**Choice of share of Se replaced by Te for a target density of states near the Fermi level of HfSe2 (CdI2 type)**

For HfSe2 (CdI2 type), the share of Se replaced by Te giving a density of states near the Fermi level of 0.28 states/eV per atom (within 0.01 states/eV per atom) is determined by rVV10 calculations in the unnamed code. Only the settings 25, 50, 75 and 100 % are accessible to the calculations.

The first run, at 25 %, gives 0.16 states/eV per atom. With the value of the first run too low at the extreme setting, the search can proceed in one direction only. It continues with 50 %, giving 0.19 states/eV per atom.

The step was too small. Going further, to 75 %, gives 0.24 states/eV per atom. The last two runs, joined by a straight line, point to about 95 %. The nearest setting, 100 %, gives 0.28 states/eV per atom. The result is within tolerance, which ends the search after four runs.